For Sb (R-3m), we ask which strain along [1-100] under uniaxial stress gives a mean nearest-neighbour distance of 2.9085 Å, with a tolerance of 0.0010 Å, and answer it with r2SCAN runs in VASP. Runs can be performed at -2.25, -1.5, -0.75 and 0 %, but not at any intermediate setting.

Starting at -2.25 %, we obtain 2.9005 Å. Because stretching a crystal usually moves its atoms apart, a value that is too low points toward -0.75 %. That run gives 2.9175 Å. By a linear estimate the target lies near -1.54 %. The nearest setting we can use is -1.5 %, which gives 2.9082 Å. This matches the target of 2.9085 Å within the tolerance, so the search ends.